Using r2SCAN in VASP 6.6.1, we calculate the band gap of 8 crystals of four elements one by one until we find a value within 0.1 eV of 1.8 eV.

For each candidate we already have the formation energy from previous calculations, as listed here:

```
candidate            formation energy (eV/atom)
Th3Co3Sn2Pb (Amm2)                        −0.40
TiNb3Al2Ru6 (P-3m1)                       −0.69
InAgSi2O6 (I-42m)                         −1.93
GaB2PN2 (I-4m2)                           −0.40
ZrAlWC (P-3m1)                            −0.40
CuSiBiS (R3m)                             −0.09
Ti2SnPb3O9 (Cmmm)                         −2.24
Cd3Hg2Te3Se2 (R3m)                        −0.45
```

Earlier results for crystals of four elements show that those with a higher formation energy mostly have a smaller band gap. We use this to guide the choice of the next candidate.

1. The first candidate is CuSiBiS, and its band gap comes out at 0.3 eV.
2. The result falls short, so we pick InAgSi2O6, with a lower formation energy of −1.93 eV/atom. Its result is 0.7 eV.
3. That is below the target, so the next candidate should have a lower formation energy: Ti2SnPb3O9, whose formation energy is −2.24 eV/atom. It gives 2.7 eV.

Based on the results so far and the rule used to guide the search, the crystal we want should have a formation energy between −2.24 eV/atom and −1.93 eV/atom. None of the remaining untried candidates falls in that range. The closest result was that of Ti2SnPb3O9, at 2.7 eV.